# TaAlO4 (Cmmm): matching a target density through the biaxial strain in the (100) plane

In this example we wanted to know at which biaxial strain in the (100) plane the density of TaAlO4 (Cmmm) reached 7.17 g/cm³, within 0.02 g/cm³. We answered this with PET-OMAD-S calculations in UPET 0.3.1. We could only run calculations at -1, 0, +1 and +2 %, so we limited the search to these settings.

We started at 0 % and got 7.29 g/cm³. We were too high at this stage. Since stretching a crystal usually lowers its density, we moved to +1 %, on the side that should correct this. That run gave 7.16 g/cm³. This was within the tolerance, so the search stopped here. If we interpolated between our runs, exactly 7.17 g/cm³ would come at about +0.92 %.